Among 14 films that contain selenium, the workflow seeks one with an electron affinity within 0.05 eV of 3.87 eV, calculating the electron affinity with WC in SIESTA for one candidate at a time. All calculations use structures relaxed earlier with PBEsol. From earlier calculations, the candidates have the following values of band gap:

```
candidate           crystal structure                     film  band gap (eV)
HgSe(110)                 zinc blende                   10.9 Å            0.5
SnPb4TeSe4(11-20)                 R3m                    6.5 Å            0.4
ZnCd2Te2Se(11-20)                P3m1                    6.6 Å            1.7
ZnHg3Te2Se2(010)                   Cm                    4.4 Å            1.8
CdSe2O5(001)                     C2/c                   13.1 Å            3.0
PdSeS(100)                     Pca2_1                    5.8 Å            0.7
ZnBe3Se2S2(11-20)                 R3m                    9.0 Å            2.0
Ga2Se3(010)                         –  12 Å, Se at the surface            1.3
MgCd4Te2Se3(11-20)                R3m                    8.8 Å            1.7
Tl3AsSe3(11-20)                   R3m                    4.9 Å            1.7
ZnCd3Se3S(010)                     Cm                    4.2 Å            2.6
SnPb2TeSe2(100)                  Immm                    8.7 Å            0.3
Hg5SeS4(100)                    I-4m2                    4.2 Å            1.5
Ga4TeSe5(010)                       –  12 Å, Te at the surface            1.1
```

For films that contain selenium, the electron affinity is mostly smaller where the band gap is larger, according to earlier results. The next candidate is chosen on this basis.

ZnHg3Te2Se2(010) comes first and gives 3.42 eV. Too low. A candidate with a smaller band gap is next, Ga4TeSe5(010) (1.1 eV), which gives 3.86 eV. With this crystal the target 3.87 eV is met, and the search ends after two runs.